The aim of this numerical experiment is to find, among 13 crystals that contain iodine, one whose volume per atom is 29.21 Å³ within 1.00 Å³. The volume per atom is calculated with PET-OMAD-S in UPET 0.3.1, one candidate at a time.

For every candidate the mean atomic mass is known in advance, and it is given in the table below.

```
candidate           structure  mean atomic mass (u)
Li2ICl                 P4/mmm                 44.06
CsRbGeI3Br3                C2                101.27
AuHgTeI                  Pmma                163.01
BaCaPI                   Pmm2                 83.82
KIO3                      R3m                 42.80
LaSc2S4I               P4/mmm                 60.50
Na2HgSI                P4/mmm                 81.11
Sr2BIN2                  R-3m                 56.83
CsNa3I4                 Pm-3m                 88.69
BaSrAsI                   R3m                106.69
RbPbI3       cubic perovskite                134.67
CsAgPb2I6              P4/mmm                141.66
Cs2SnI3Br3               Fmm2                111.66
```

For crystals that contain iodine, earlier results indicate that a higher mean atomic mass mostly comes with a larger volume per atom, so the next candidate is picked accordingly.

For RbPbI3, with which the search opens, the result is 48.49 Å³. To bring the value down toward the target, a crystal with a lower mean atomic mass is chosen next: Sr2BIN2, at 56.83 u, which gives 22.66 Å³. By a straight line through the last two results, the target lies near a mean atomic mass of 76.57 u. Na2HgSI comes closest among the rest (81.11 u) and gives 29.62 Å³. Since the value falls inside the tolerance, the search ends here with this crystal as the one sought.